The question is simple: for which biaxial strain in the (0001) plane does the minimum direct gap of CaZn2P2 (P-3m1) come to 1.31 eV, within a margin of 0.05 eV? Calculations with HSE06@PBE in GPAW 26.7.0 supply the answer. Each structure had first been relaxed with PBEsol, a separate method from that used for the calculations themselves. The calculations can only be run at a fixed set of settings, however: -3, -1.5, 0, +1.5 and +3 %.

The opening run is made at 0 % and returns 1.92 eV. So far the value is too high, and with a single run there is no telling which direction helps. At +1.5 %, the second run gives 1.61 eV.

On a straight line through the last two points, the target falls at about +3.0 %. The closest setting we can use is +3 %, and it yields 1.31 eV. The result is within the tolerance, so the search finishes after three runs.